**Searching films that contain selenium for a target ionisation energy**

Using PBE in SIESTA, we work through 9 films that contain selenium, one at a time, in search of an ionisation energy of 5.91 eV within 0.06 eV. The crystal structures come from an earlier relaxation with r2SCAN.

The table below collects the band gap of every candidate from earlier calculations.

<table>
<tr><th>candidate</th><th>crystal structure</th><th>film</th><th>band gap (eV)</th></tr>
<tr><td>Zn2SeS(11-20)</td><td>P3m1</td><td>5.8 Å</td><td>2.9</td></tr>
<tr><td>Zn5Te4Se(11-20)</td><td>R3m</td><td>4.2 Å</td><td>2.8</td></tr>
<tr><td>BaSe2(010)</td><td>C2/c</td><td>7.2 Å</td><td>0.8</td></tr>
<tr><td>Cd2HgSeS2(010)</td><td>Cm</td><td>4.1 Å</td><td>2.0</td></tr>
<tr><td>SnPbSe2(11-20)</td><td>R-3m</td><td>4.3 Å</td><td>1.3</td></tr>
<tr><td>Zn5TeSe2S2(100)</td><td>Imm2</td><td>4.0 Å</td><td>2.3</td></tr>
<tr><td>ZnCdSeS(11-20)</td><td>R3m</td><td>8.0 Å</td><td>1.9</td></tr>
<tr><td>InCuSeS(010)</td><td>Cc</td><td>8.0 Å</td><td>0.9</td></tr>
<tr><td>RbBSe3(001)</td><td>P2_1/c</td><td>11.9 Å</td><td>1.6</td></tr>
</table>

For films that contain selenium, earlier results link a larger band gap to a mostly higher ionisation energy, and the search relies on this link.

Our first calculation, for Zn5TeSe2S2(100), gives an ionisation energy of 5.07 eV. We continue with Zn2SeS(11-20), whose band gap is larger at 2.9 eV, because the last result is too low. This yields 5.93 eV. This crystal meets the target of 5.91 eV, and the search stops.